Finding a target density of states near the Fermi level among films with (110) faces

Among 10 films with (110) faces, we look for one whose density of states near the Fermi level is 0.97 states/eV per atom, to within 0.02 states/eV per atom. Each candidate is calculated separately with r2SCAN, using VASP. The table below summarizes the mean nearest-neighbour distance of each candidate, taken from earlier calculations.

| candidate | crystal structure | film | mean nearest-neighbour distance (Å) |
|---|---|---|---|
| LaB6(110) | Pm-3m | 11.7 Å | 1.8657 |
| FeSi2(110) | fluorite | 3.8 Å | 2.2645 |
| W6C5(110) | C2/m | 13.1 Å | 2.0705 |
| Ge3C2(110) | Imm2 | 4.9 Å | 1.9944 |
| AlGaNi2(110) | Heusler | 8.1 Å | 2.4331 |
| TiNbCu2(110) | P4mm | 8.8 Å | 2.5625 |
| RuMoSi(110) | half-Heusler | 8.1 Å | 2.4217 |
| Zr2Cu(110) | I4/mmm | 11.3 Å | 2.7554 |
| Li2InNi(110) | F-43m | 6.5 Å | 2.5607 |
| TaC(110) | zinc blende | 17.0 Å | 2.0595 |

Earlier results for films with (110) faces show that those with a larger mean nearest-neighbour distance mostly have a higher density of states near the Fermi level. We use this to guide the choice of candidates.

1. We begin with RuMoSi(110), which gives 0.62 states/eV per atom.
2. That lies below the target, so we look for a larger mean nearest-neighbour distance. The choice is Zr2Cu(110), whose mean nearest-neighbour distance is 2.7554 Å, and the result is 0.96 states/eV per atom.

This is close enough to the target, so we have found the crystal in question.